The volume per atom of crystals that contain zinc: a search for a wanted value

We now ask which of 13 crystals that contain zinc has a volume per atom of 23.06 Å³, within 0.80 Å³. The volume per atom is calculated with HSE06 in the unnamed plane-wave code, one candidate at a time. The following table shows the mean atomic mass for all candidates, taken as known.

\begin{tabular}{lrr}
\hline
candidate & structure & mean atomic mass (u) \\
\hline
ZnGa2O4 & spinel & 38.4 \\
ZnCu2GeTeSe3 & P1 & 78.7 \\
Zn2SiSnP4 & I-4 & 50.2 \\
Zn3HgSe4 & Cm & 89.1 \\
ZnSiO3 & R3c & 28.3 \\
ZnS & P6\_3mc & 48.7 \\
BaZn2Ni & R3m & 81.7 \\
ZnHgSe2 & Pna2\_1 & 106.0 \\
ZnCuAgSiTe4 & I-4 & 96.9 \\
MgZnTe2 & I-42d & 86.2 \\
Zn6SeS5 & C2/m & 52.6 \\
Zn4Si3GeO12 & R3 & 30.5 \\
ZnCu2GeTe2Se2 & P1 & 84.8 \\
\hline
\end{tabular}

For crystals that contain zinc, earlier results suggest a simple trend: the mean atomic mass and the volume per atom tend to rise together, so a higher mean atomic mass mostly means a larger volume per atom. We let this trend guide the search. We begin with ZnS, which gives 19.96 Å³. Since the value is too low, the next candidate should have a higher mean atomic mass. We take Zn2SiSnP4, with 50.2 u, which gives 20.88 Å³. That lies below the target, so we look for a higher mean atomic mass. The choice is Zn6SeS5, whose mean atomic mass is 52.6 u, and the result is 16.80 Å³. For Zn6SeS5, the value went the wrong way, contrary to the rule of thumb. The mean atomic mass evidently does not decide everything, and the search goes on. We are below the target, and a crystal with a higher mean atomic mass comes next: ZnCu2GeTeSe3, at 78.7 u. Its result is 23.43 Å³. Since this falls within the tolerance, this crystal is the answer, found after four runs.